The task: find the biaxial strain in the (001) plane at which SiO2 (Imma) has a minimum direct gap of 6.440 eV, within 0.005 eV. We use PBEsol+D3(BJ) in GPAW for each run. Before these calculations, the structures had been relaxed with PBEsol. The calculations can be done at 0, +0.75, +1.5 and +2.25 %. No other settings are available.

Our first setting is 0 %. It gives 6.465 eV.

The first run sat at one end of the settings, and the value was too high. There is nowhere to go but the other way. So the next run uses +1.5 %, which gives 6.404 eV.

A straight line through the last two points meets the target at roughly +0.61 %. So we try +0.75 % next. The result is 6.439 eV.

This is close enough to the target of 6.440 eV, and we stop after three runs.